Which of 17 crystals of three elements has a Debye temperature of 817.4 K, within 30.0 K? This is found by calculations with SCAN in VASP 6.6.1, one candidate at a time.

Earlier calculations give the following values of volume per atom for the candidates.

| candidate | structure | volume per atom (Å³) |
|---|---|---|
| CsHgCl3 | cubic perovskite | 30.0 |
| Ba3SeS2 | P-6m2 | 34.1 |
| Pb2SeS | P4/mmm | 27.7 |
| NaLi2As | Heusler | 16.2 |
| CsPbCl3 | cubic perovskite | 35.8 |
| ZrSnO3 | cubic perovskite | 14.2 |
| YAlO3 | R32 | 11.3 |
| Al4Sb3As | I-42m | 27.6 |
| CsCuCl3 | cubic perovskite | 23.8 |
| GaB3P4 | P-43m | 13.6 |
| TiSiO4 | Cmmm | 9.1 |
| BaTiS3 | R3m | 22.7 |
| Ca4TeS3 | Pm-3m | 25.4 |
| La3PbC | Pm-3m | 28.4 |
| Al3SbAs2 | P3m1 | 24.9 |
| Al4SbAs3 | P-43m | 24.4 |
| CsCaCl3 | cubic perovskite | 31.2 |

Among crystals of three elements, a larger volume per atom has mostly been found together with a lower Debye temperature. The choice of candidates is guided by this.

The first choice is La3PbC, with a result of 261.5 K. The result is too low. A smaller volume per atom is therefore sought. TiSiO4 is chosen (9.1 Å³), and it gives 942.9 K. A straight line through the last two results puts the target at a volume per atom of about 12.7 Å³. Of the crystals left, GaB3P4 comes nearest, with 13.6 Å³. It gives 807.2 K. This is the crystal that was looked for, and the search ends.